Which of 8 crystals with the cubic perovskite structure has a maximum atomic spin moment of 2.602 μB, within 0.100 μB? The maximum atomic spin moment is calculated with WC in FLEUR, one candidate at a time. Structural relaxation had been carried out earlier with PBEsol, not with the method of these calculations.

The table below lists the density of states near the Fermi level for each candidate, taken from earlier calculations.

| candidate | DOS within 0.2 eV of the Fermi level (states/eV per atom) |
|---|---|
| RuPbO3 | 0.603 |
| NdCrO3 | 1.500 |
| KCoF3 | 0.912 |
| SrVO3 | 0.311 |
| LaMnO3 | 0.242 |
| NdMnO3 | 1.608 |
| NiHgF3 | 0.479 |
| KFeF3 | 0.770 |

Previous calculations on crystals with the cubic perovskite structure show a tendency for the maximum atomic spin moment to be larger when the density of states near the Fermi level is higher, and this informs the selection. First, SrVO3 is calculated, giving 0.000 μB. The result falls short of the target, so the search turns to a higher density of states near the Fermi level. With NdCrO3, whose density of states near the Fermi level is 1.500 states/eV per atom, the value is 3.227 μB. The value lies above the target. The next candidate has a lower density of states near the Fermi level: KCoF3, at 0.912 states/eV per atom, which gives 2.647 μB. This matches the target of 2.602 μB within the tolerance, so the search is complete.